# Search among crystals with the zinc-blende structure for a target transverse speed of sound

Among 12 crystals with the zinc-blende structure, one with a transverse speed of sound of 3.9 km/s within 0.2 km/s is searched for. Each candidate is calculated in turn with PBEsol+D3 using SIESTA 5.4.2. The table below lists the volume per atom of every candidate, as obtained in earlier calculations.

```
candidate  volume per atom (Å³)
InP                       25.43
ZnO                       11.70
AlN                       10.42
GaP                       20.20
GaN                       11.36
AlP                       20.46
GaSb                      28.58
BP                        11.68
InAs                      28.04
MgO                       12.09
GaAs                      22.69
ZnS                       19.14
```

Earlier results for crystals with the zinc-blende structure show that those with a larger volume per atom mostly have a lower transverse speed of sound. This is used to guide the choice of candidates.

A transverse speed of sound of 7.3 km/s is obtained for BP, the first candidate. Since the value is too high, InAs is calculated next for its larger volume per atom of 28.04 Å³. The result is 2.1 km/s. A straight line through the last two results puts the target at a volume per atom of about 22.38 Å³. GaAs comes nearest among those left (22.69 Å³) and gives 2.8 km/s. Since the value is too low, GaP is calculated next for its smaller volume per atom of 20.20 Å³. The result is 3.5 km/s. The linear estimate based on the last two results is a volume per atom of 18.78 Å³. ZnS, with 19.14 Å³, is the closest candidate left, and 3.0 km/s is obtained. The value for ZnS departs from the target despite the rule of thumb, indicating that the volume per atom is not decisive by itself. The search proceeds. Since the value is too low, MgO is calculated next for its smaller volume per atom of 12.09 Å³. The result is 3.8 km/s. The search among the crystals ends here, since this one fulfils the condition.